# Finding the biaxial strain in the (001) plane that gives ScAlO3 (C2/m) the in-plane stress we want

Our task is to find the biaxial strain in the (001) plane at which ScAlO3 (C2/m) has an in-plane stress of 5.019 GPa, within 0.500 GPa. We shall do this by running LDA calculations in VASP 6.6.1. Runs are possible at -1.5, -0.75, +0.75 and +1.5 %, and at no other settings in between or beyond these.

A first run at -1.5 % returns -5.545 GPa. With the value currently too low, we can use the fact that more stretching needs more tensile stress. This points us to -0.75 %, which gives -2.712 GPa. A straight line through the last two runs reaches the target at about +1.30 %. The nearest setting available is +1.5 %, which gives 5.122 GPa. That falls within the tolerance, and the search is complete.